Calculations with PET-OMAD-S, performed in UPET, are used to locate the share of B replaced by C at which Nb3B2 (P4/mbm) has a transverse speed of sound of 4.08 km/s, within 0.02 km/s. Calculations are available only at the following settings: 25, 50, 75 and 100 %.

A first calculation at 100 % yields 3.91 km/s. With the extreme setting of the first run giving too low a result, every remaining candidate lay on a single side of it. Of these, 75 % was tried next, and the calculation returned 4.09 km/s. The result falls within the tolerance, which concludes the search.